# Tuning the band gap of Sr2BBrN2 (R-3m) by biaxial strain in the (0001) plane

Here the biaxial strain in the (0001) plane is varied until the calculated band gap of Sr2BBrN2 (R-3m) lies within 0.01 eV of 2.54 eV. All runs use PBEsol in VASP 6.6.1. Runs are possible only at the following settings: -3, -2, -1 and 0 %.

The initial run is made at 0 % and returns 2.39 eV. With the starting setting at the edge of what is available and its result below the target, the search can only proceed in one direction. It moves to -1 %, where the calculation returns 2.46 eV. Following a straight line through the previous two runs, the target should lie near -2.1 %. The nearest setting that can be used is -2 %, and it yields 2.53 eV. This meets the target within the allowed tolerance, and the search ends with three runs in total.